## Search over pressure for a target band gap in CdTiO3 (R-3)

The target is a band gap of 3.007 eV for CdTiO3 (R-3), within 0.005 eV. To find the pressure that gives it, runs with PBEsol in VASP 6.6.1 were made. At present, runs can be set up at 0, 2, 4, 6 and 8 GPa only.

At 0 GPa, the first run gives 2.976 eV.

Because the opening run already used the outermost setting and came out too low, the search could move in one direction only. The next run used 4 GPa, with the result 3.037 eV.

Drawing a straight line through the last two results puts the target near 2.0 GPa, so the next run is at 2 GPa. It gives 3.009 eV.

This meets the target: at 2 GPa, the value is 3.009 eV, after three runs in total.